# Biaxial strain in the (010) plane needed for a target in-plane stress in AlInO3 (Imma)

At which biaxial strain in the (010) plane does the in-plane stress of AlInO3 (Imma) reach 8.0 GPa, within 0.8 GPa? Calculations with PBE in VASP answer this. The data set covers -2, -1, +1 and +2 % and no other settings.

At -2 %, the first run gives -8.5 GPa.

Because more stretching needs more tensile stress, a value that is too low calls for a move to +1 %. The run with +1 % gives 3.9 GPa.

A straight line through the last two runs reaches the target at about +2.0 %. The nearest available setting is +2 %. It gives 7.6 GPa.

This is close enough to 8.0 GPa. The search is complete.